Calculations with PBE in GPAW are used to find the thickness of a film with (11-20) faces at which Mg2PBr (R3m) has an ionisation energy of 5.328 eV, within 0.010 eV. Runs are restricted to 4.2, 8.5, 12.7 and 16.9 Å.

The initial calculation is performed at 12.7 Å and yields 5.103 eV. The value lies below the target. To establish the direction, a further run is made at 16.9 Å, which gives 5.038 eV.

The change moved away from the target. The next run is therefore made on the other side, at 8.5 Å, giving 5.224 eV. The direction of the last step was correct, though not sufficient. At 4.2 Å, further along, 5.323 eV is obtained. The tolerance is met, and the search is concluded after four runs.